The task: find, among 15 crystals of space group Pmma that contain oxygen, a crystal whose mean nearest-neighbour distance comes within 0.0200 Å of 2.0573 Å. VASP computes one candidate after the other with PBE. The mean atomic mass of every candidate is already known, as the table below lists.

| candidate | mean atomic mass (u) |
|---|---|
| TiWO5 | 44.5 |
| HgPbO2 | 109.9 |
| ZrHfO4 | 55.6 |
| TeSeO6 | 37.8 |
| LaLuAl2O6 | 46.4 |
| InAgO2 | 63.7 |
| CrWO6 | 41.5 |
| SnSiO4 | 35.1 |
| LaGeNO2 | 51.5 |
| WMoO6 | 47.0 |
| CaPbO2 | 69.8 |
| GaInCu2O4 | 47.0 |
| LaTiNO2 | 46.6 |
| WGeO5 | 48.1 |
| VWO4 | 49.8 |

Among crystals of space group Pmma that contain oxygen, a higher mean atomic mass mostly goes with a larger mean nearest-neighbour distance, according to earlier results. The search uses this to pick its next candidate.

For CrWO6, the first candidate, the calculation returns 1.7403 Å.

Since the value lies below the target, we choose CaPbO2 for its higher mean atomic mass, 69.8 u. Its result is 2.3338 Å.

On a straight line, the target sits at a mean atomic mass around 56.6 u. We pick ZrHfO4, whose mean atomic mass of 55.6 u comes closest, and obtain 2.0747 Å.

The result meets the target of 2.0573 Å, so this crystal is the answer.